**Which of the films with (110) faces has the wanted maximum atomic spin moment**

Here, 11 films with (110) faces are candidates, and the task is to find one whose maximum atomic spin moment is 3.05 μB, within 0.10 μB. Maximum atomic spin moment is calculated for each in turn with LDA in FLEUR. All calculations start from structures relaxed with PBEsol.

Earlier calculations give the density of states near the Fermi level for each candidate, as listed below.

| candidate | crystal structure | film | DOS within 0.2 eV of the Fermi level (states/eV per atom) |
|---|---|---|---|
| MnAl2Pt3(110) | – | 13 Å, Mn at the surface | 0.51 |
| TiMnCo2(110) | – | 8 Å, Mn at the surface | 0.76 |
| MnAlNi2(110) | – | 8 Å, Mn at the surface | 0.65 |
| Ni4PdPt(110) | – | 8 Å, Pd at the surface | 1.78 |
| MnCo(110) | CsCl type | 9.9 Å | 1.30 |
| MnFe(110) | CsCl type | 5.9 Å | 1.74 |
| FeNi(110) | P4/mmm | 3.5 Å | 1.04 |
| Fe5Cu2(110) | – | 14 Å, Cu at the surface | 1.05 |
| FeNi4Pt(110) | – | 8 Å, Fe at the surface | 1.20 |
| RaMo2(110) | – | 11 Å, Mo at the surface | 7.25 |
| MnAl2Fe(110) | P4/mmm | 8.1 Å | 1.00 |

Earlier results for films with (110) faces show that those with a higher density of states near the Fermi level mostly have a smaller maximum atomic spin moment, and this guides the choice. First, RaMo2(110) is calculated, giving 0.00 μB. Ni4PdPt(110) follows, as its density of states near the Fermi level of 1.78 states/eV per atom is lower and the last result was too low. The result is 0.72 μB. Since the result is too low, MnAl2Pt3(110) is chosen for its lower density of states near the Fermi level (0.51 states/eV per atom). It gives 3.86 μB. Using a straight line through the last two results, the target density of states near the Fermi level is about 0.84 states/eV per atom. Among the remaining candidates TiMnCo2(110) is closest, at 0.76 states/eV per atom, and yields 3.34 μB. Since the result is too high, FeNi4Pt(110) is chosen for its higher density of states near the Fermi level (1.20 states/eV per atom). It gives 3.00 μB. This is within the tolerance of the target, so this crystal is the one sought.